The question is which biaxial strain in the (0001) plane brings the volume per atom of CaHgSO (P6_3mc) to 19.669 Å³, within 0.030 Å³. Calculations with r2SCAN in VASP 6.6.1 answer it. The set of possible settings is limited to -1.6, -0.8, 0, +0.8 and +1.6 %.

Run one is at 0 %. It gives 20.010 Å³. The value so far is too high. It is known that stretching a crystal usually gives it more volume. This points to -0.8 %. The run there gave 19.834 Å³.

A straight line through the last two results points to roughly -1.55 %. The next run uses -1.6 %, the nearest setting. It yields 19.658 Å³. The value falls inside the tolerance. The search took three runs in all.